Calculations with HSE06@PBE in GPAW serve to find the strain along [010] under uniaxial stress that brings the band gap of HfPbO3 (Pbam) to 3.720 eV, to within 0.005 eV. Geometries come from a separate, earlier relaxation with PBE. Calculations are available only at -1, -0.5, 0, +0.5 and +1 %, so the answer must be chosen from these settings.

At 0 %, the starting point, the result is 3.754 eV. This is too high, and one run does not show which way to go, so a second run follows at -0.5 %. It gives 3.773 eV. The last two points, joined by a straight line, meet the target at roughly +0.89 %. The closest available setting is +1 %, with a result of 3.706 eV. A straight line through the two latest results gives about +0.69 % for the target. The nearest available setting, +0.5 %, yields 3.732 eV. No available setting meets the target. The results for +0.5 % and +1 %, which are neighbouring settings, bracket 3.720 eV, but neither lies within the tolerance. The closer is +0.5 %, with 3.732 eV, and a straight line between the two results reaches 3.720 eV at about +0.73 %.